# Which biaxial strain in the (001) plane gives Na3Cu5O4 (Cm) the wanted volume per atom

This search looks for the biaxial strain in the (001) plane at which the volume per atom of Na3Cu5O4 (Cm) comes to 13.476 Å³, within 0.010 Å³, using PET-OMat-S+D3(BJ) in UPET. Our setup supports runs at -2.4, -1.6, -0.8 and 0 % only.

At 0 %, the first calculation yields 13.549 Å³. Because stretching a crystal usually gives it more volume, a result that is too high points to -0.8 % as the next setting. That run gives 13.475 Å³. After two runs, the setting -0.8 % gives 13.475 Å³ and so meets the target.